Finding the share of S replaced by Te that gives NbAg3S4 (P-43m) a chosen mean nearest-neighbour distance

At which share of S replaced by Te does the mean nearest-neighbour distance of NbAg3S4 (P-43m) reach 2.432 Å, to within 0.006 Å? Calculations with PET-OMAD-S in UPET 0.3.1 answer the question. The available runs cover 0, 25, 50 and 75 % and nothing in between.

The first run, at 50 %, gives 2.481 Å.

That is too high, and a single run does not show which way to go, so a second run follows at 75 %. It gives 2.519 Å.

A linear estimate based on the last two runs lands at about 18 %, so the next run uses 25 %, the nearest available setting. It gives 2.431 Å.

This lies close enough to the target to end the search.